**Searching among crystals of space group I4/mmm for a given shear modulus**

The problem is to find which of 9 crystals of space group I4/mmm has a shear modulus of 16 GPa, within 1 GPa. The shear modulus is calculated with PBE in SIESTA, for one candidate at a time.

The table below lists the formation energy of the candidates, as obtained in earlier calculations.

| candidate | formation energy (eV/atom) |
|---|---|
| Li2NiH4 | −0.27 |
| ZrH2 | −0.65 |
| Sr4Sb2O | −1.70 |
| Li3AuBr4 | −1.22 |
| Sr4As2O | −1.76 |
| Li2PtH4 | −0.47 |
| Sr2Ca2AsPBr2 | −1.61 |
| Li2PdH4 | −0.36 |
| CaSc2CO2 | −2.09 |

Since earlier results for crystals of space group I4/mmm show that a higher formation energy mostly accompanies a lower shear modulus, we let the formation energy guide the choice.

1. We begin with Li2PdH4, for which the calculation gives 12 GPa.
2. As the result is too low, we proceed to ZrH2, whose formation energy of −0.65 eV/atom is lower. The calculation gives 31 GPa.
3. A linear estimate from the last two results places the target near a formation energy of −0.42 eV/atom. The closest remaining candidate is Li2PtH4, with −0.47 eV/atom. It yields 16 GPa.

The value is within the tolerance of the target, and this crystal is the one sought.